We calculate the density of TaMoN (P4/nmm) with r2SCAN in VASP 6.6.1 at several values of the biaxial strain in the (110) plane, and stop when it reaches 13.136 g/cm³ within 0.020 g/cm³. We restrict the search to -2.25, -1.5, -0.75 and 0 %, since the setup allows runs at these settings only.

The first result is 12.996 g/cm³, at 0 %. The last run leaves the value too low. It is known that stretching a crystal usually lowers its density. Accordingly, the next run takes -1.5 %, giving 13.282 g/cm³.

A straight line through the last two runs reaches the target at about -0.73 %. The nearest available setting is -0.75 %, and it gives 13.139 g/cm³. This is within the tolerance, so the search ends.